## Searching among crystals of two elements for a crystal with a target minimum direct gap

This experiment searches 13 crystals of two elements for a minimum direct gap of 3.46 eV, allowing 0.20 eV either way. Each candidate is calculated separately with PBE+D4, using VASP 6.6.1.

The following table lists the candidates with their mean atomic mass, which is known beforehand.

```
candidate           mean atomic mass (u)
HgTe (P3_221)                      164.1
SiO2 (rutile)                       20.0
NaH (rock salt)                     12.0
ZnSe (wurtzite)                     72.2
ZnSe (P4/nmm)                       72.2
GaSe (P6_3/mmc)                     74.3
Bi2Te3 (R-3m)                      160.2
AlSb (zinc blende)                  74.4
CaS (rock salt)                     36.1
GaP (wurtzite)                      50.3
Si3N4 (Fd-3m)                       20.0
InP (zinc blende)                   72.9
BN (zinc blende)                    12.4
```

A guide for the search comes from earlier results for crystals of two elements. Within this group, a higher mean atomic mass mostly goes with a smaller minimum direct gap.

Starting with HgTe, the calculated minimum direct gap is 0.59 eV. The value is too low, so the search turns to a lower mean atomic mass: AlSb, at 74.4 u, gives 1.55 eV. The result lies below the target, which points to a lower mean atomic mass. The next candidate is CaS, with 36.1 u, and it gives 3.13 eV. Because the last result falls short of the target, Si3N4 is taken next for its lower mean atomic mass of 20.0 u. Its result is 3.45 eV. That is within the tolerance, so this is the crystal the search was meant to find.